Task: among 13 point defects in crystals that contain selenium, find one with a change in volume per atom of -1.349 % ± 0.200 %. Each candidate is calculated separately with rev-vdW-DF2 in VASP 6.6.1. Earlier calculations give the following distances to the site's neighbours for the candidates.

| candidate | crystal structure | defect | mean distance to neighbours (Å) |
|---|---|---|---|
| SnSb2Te2Se2 | R3m | Bi-doped, cell of 28 atoms | 3.01 |
| Ti2TeSe2S | P3m1 | Sb-doped, cell of 24 atoms | 2.92 |
| ZrTiTeSe3 | Pm | Hf-doped, cell of 24 atoms | 2.70 |
| InSe | P-6m2 | P-doped, cell of 32 atoms | 2.53 |
| HfSe2 | CdI2 type | 11.1% Ga | 2.65 |
| TaMoTe2Se2 | P3m1 | I-doped, cell of 24 atoms | 2.84 |
| MoSeS | P-6m2 | Fe-doped, cell of 24 atoms | 2.45 |
| MoTeSe | P-6m2 | In-doped, cell of 24 atoms | 2.96 |
| WSnSe4 | P-6m2 | Ta-doped, cell of 24 atoms | 2.63 |
| Ta2Se | P4/nmm | P-doped, cell of 24 atoms | 2.59 |
| PdPtSe4 | P2_1/c | Au-doped, cell of 24 atoms | 2.60 |
| Mo2Te3Se | Pmm2 | 25% Bi | 3.00 |
| Mo2TeSe3 | P3m1 | In-doped, cell of 24 atoms | 2.85 |

The distance to the site's neighbours serves as a guide here, since earlier results for point defects in crystals that contain selenium show that a larger distance to the site's neighbours mostly comes with a larger change in volume per atom.

1. In-doped MoTeSe comes first and gives 3.917 %.
2. The value exceeds the target, so the next candidate has a smaller distance to the site's neighbours. HfSe2 with 11.1% Ga, at 2.65 Å, gives -1.379 %.

It meets the target -1.349 %, and the search ends with this crystal.